I want to know at what share of Li replaced by Na the density of Li2S (antifluorite) comes to 1.681 g/cm³, within 0.009 g/cm³, and I determine this from PET-OMat-S calculations run in UPET. Runs are available only at 0, 16.7, 50, 83.3 and 100 %.

A first calculation at 100 % yields 1.829 g/cm³. The first run was at the end of the setting range, and its value was too high. With only one direction left, I moved to 50 %, which gave 1.727 g/cm³. From the last two runs, a linear estimate points to about 27 %, so I chose 16.7 % as the nearest available setting. It gives 1.675 g/cm³. The result is within tolerance of the target, so no further runs are needed. Total: three runs.